## Solution: tuning the mean nearest-neighbour distance of TiWO4 (Cmmm) through the pressure

Question: for which pressure is the mean nearest-neighbour distance of TiWO4 (Cmmm) equal to 1.9506 Å, within 0.0010 Å? I settle it with calculations at the PBEsol level in VASP. Only the following settings can be computed: 0, 2.5, 5 and 7.5 GPa.

Starting at 0 GPa, I get 1.9713 Å. The result is too high. I know that pressure usually brings the atoms closer together, so the next setting is 2.5 GPa. It gives 1.9639 Å. I draw a straight line through the last two results. It meets the target near 7.0 GPa, so I run at 7.5 GPa, the closest setting, and get 1.9502 Å. The result lies within the tolerance, and I end the search.